We run UPET 0.3.1 with PET-OMat-S+D3(BJ) at several values of the strain along [010] under uniaxial stress until the density of AlGa2N3 (Cmc2_1) lies within 0.005 g/cm³ of 5.116 g/cm³. Runs are possible only at 0, +1.2, +2.4 and +3.6 %, and the search therefore stays within this set.

At 0 %, the first calculation yields 5.183 g/cm³. So far the value is too high. We know that stretching a crystal usually lowers its density. The next run therefore uses +2.4 % and returns 5.116 g/cm³. With this result inside the tolerance around the target of 5.116 g/cm³, the search concludes after two runs.